**Determination of the pressure at which MnS (wurtzite) attains a target net spin moment per atom**

The aim is to find the pressure at which the net spin moment per atom of MnS (wurtzite) equals 2.45 μB to within 0.01 μB. Calculations were performed with WC in SIESTA. All crystal structures were relaxed beforehand with PBEsol. Calculations are available only at 0, 1.5, 3, 4.5 and 6 GPa.

The initial calculation at 0 GPa yields 2.48 μB. A value that is too high at the very end of the range leaves only the settings on one side to be tried, and the search accordingly moved to 1.5 GPa, where the result was 2.45 μB. With this result inside the tolerance, the search is complete. It required two runs.